We look for the biaxial strain in the (001) plane that brings the strain normal to the plane of Ba2TiSnO6 (P4mm) to -0.7 %, within 0.1 %, using PET-MAD-S 1.6 calculations in UPET. Each candidate setting must come from this list: -1, -0.5, +0.5 and +1 %.

The search opens at -0.5 % with a result of 0.4 %. So far the result is too high, and physics points the way: a crystal that is stretched in a plane usually gets thinner across it. The search therefore tries +1 % and obtains -0.7 %. That is within the tolerance, so the search stops here.